### Solution: the biaxial strain in the (0001) plane needed for a given density of ZrTaNbVC4 (R3m)

We look for the biaxial strain in the (0001) plane that brings the density of ZrTaNbVC4 (R3m) to 8.437 g/cm³, allowing a deviation of 0.020 g/cm³. Each run uses PET-OMat-S in UPET 0.3.1. The available settings are 0, +1, +2 and +3 %, and no other values can be run.

At +1 %, the first calculation gives 8.539 g/cm³. It is known that stretching a crystal usually lowers its density. Since the value so far is too high, this points the search toward +2 %, and that setting gives 8.432 g/cm³. Since this value lies within the tolerance, no further run is needed.